Among 9 single layers that contain iodine, which one has a band gap equal to 2.37 eV, to within 0.10 eV? We answer this by calculating the band gap of candidates in turn, using PBE in Quantum ESPRESSO 7.5.

We begin with the mean nearest-neighbour distance of each candidate, known from previous calculations and set out below.

```
candidate	mean nearest-neighbour distance (Å)
Tl2Pt4Bi3I3	2.78
ZnAl2P2I2	2.42
WPI	2.57
Sr2CuI2O2	2.59
CrI2Cl	2.56
AlPd4RuI2	2.73
PbIBr	3.15
InI3	2.96
CuI	2.67
```

We are guided by earlier results for single layers that contain iodine: within this group, a larger mean nearest-neighbour distance mostly goes with a larger band gap.

The search opens with WPI, which gives 0.00 eV.

That is too low, so we turn to a crystal with a larger mean nearest-neighbour distance: PbIBr, whose mean nearest-neighbour distance is 3.15 Å. It gives 2.70 eV.

That is too high, so we turn to a crystal with a smaller mean nearest-neighbour distance: InI3, whose mean nearest-neighbour distance is 2.96 Å. It gives 1.86 eV.

Taking the results so far together with the rule that has guided the search, the crystal we are looking for should have a mean nearest-neighbour distance between 2.96 Å and 3.15 Å. None of the candidates not yet tried falls within that range, so the search ends here. The closest result was that of PbIBr, at 2.70 eV.